At which biaxial strain in the (100) plane does the mean nearest-neighbour distance of InCu7O4 (P2/m) reach 1.9234 Å, within 0.0007 Å? Calculations with PBE in VASP answer this. The data set covers -1.5, 0, +1.5 and +3 % and no other settings.

The search begins at 0 %, with a result of 1.9193 Å. So far the result is too low. We know that stretching a crystal usually moves its atoms apart. This points to +3 %, which gives 1.9287 Å. Drawing a straight line through the last two results puts the target near +1.3 %. The closest setting we can use is +1.5 %. The result is 1.9237 Å. The result is within the tolerance, so no further run is needed.